For BaSrTi2O6 (Cm), the electronic permittivity depends on the biaxial strain in the (001) plane. We look for the setting that gives 5.2, within 0.1, using r2SCAN in the unnamed code. Not every setting can be computed. The runs are limited to 0, +1.5, +3 and +4.5 %.

We start at 0 %. The result is 5.4. The first setting tried was the outermost one available. The value it produced was too high. Only one direction is left open. The next run uses +3 % and returns 5.0.

The last two runs define a straight line. It meets the target at about +1.5 %, so we take the nearest setting, +1.5 %. The result is 5.2. The result lies within the tolerance, so no further runs are needed.